Aim of these runs: find the biaxial strain in the (0001) plane at which the maximum zone-centre phonon frequency without LO shift of MgPb2SeS2 (P-3m1) comes to 246 cm⁻¹ within 1 cm⁻¹. Method: PBEsol, program: VASP. I can only run the calculations at 0, +1, +2 and +3 %.

Run 1, at +1 %, gives 241 cm⁻¹.

That is too low, and one run does not tell me which way to move, so I try 0 % next. It gives 246 cm⁻¹. Close enough to 246 cm⁻¹. I stop the search after two runs.